Task: among 9 crystals of four elements, find one with a volume per atom of 25.416 Å³, within 0.600 Å³. I compute one candidate at a time, using LDA in ABINIT 10.8.3.

Known mean atomic mass for all candidates:

```
candidate  structure  mean atomic mass (u)
SrHf2ZnO6     P4/mmm                    61
Mg2SiGeO6         R3                    25
TaAlSi2O8      I-4m2                    33
Zr2SiGeO8        I-4                    34
Ge3TeSeS        P3m1                    76
YScGaN3         P3m1                    41
CaMgSi2O6       C2/c                    22
AlIn2AsP2      I-4m2                    66
SnPb2SeS2      P-3m1                   113
```

My choice follows earlier results for crystals of four elements, in which the volume per atom is mostly larger where the mean atomic mass is higher.

1. I begin with Zr2SiGeO8 and get a volume per atom of 9.820 Å³.
2. That is below the target. Next is SnPb2SeS2, with a higher mean atomic mass of 113 u. Result: 25.139 Å³.

That matches 25.416 Å³, so the search ends here.